## Looking among crystals of space group P-4m2 for one with the wanted transverse speed of sound

The task is to pick out, from 9 crystals of space group P-4m2, a crystal whose transverse speed of sound is 3.623 km/s within 0.060 km/s. Each candidate is calculated in turn with PBEsol, using VASP.

Below, each candidate is listed with its mean atomic mass, which was known beforehand.

```
candidate  mean atomic mass (u)
GaAlSb2                    85.1
LiAgSnN2                   52.3
Zn2TeSe                    84.3
TiSnC2                     47.6
Ge3Pb                     106.3
Li2Zn2SbP                  49.6
AlInB2N4                   27.4
Al3CuP2S2                  33.8
HgCdTe2                   142.1
```

In earlier results for crystals of space group P-4m2, the ones with a higher mean atomic mass were mostly the ones whose transverse speed of sound was lower, and that guided the order of the search.

Starting with AlInB2N4, the result was 5.250 km/s.

The value is too high, so the next choice was Zn2TeSe, whose mean atomic mass is higher at 84.3 u. It came out at 2.125 km/s.

A linear estimate from the last two results points to a mean atomic mass of about 57.0 u. I took LiAgSnN2, the nearest of those left with 52.3 u, and got 2.546 km/s.

The value is too low, so the next choice was Al3CuP2S2, whose mean atomic mass is lower at 33.8 u. It came out at 3.660 km/s.

That matches the target of 3.623 km/s within the tolerance, so this is the crystal I was looking for. It took four runs to find it.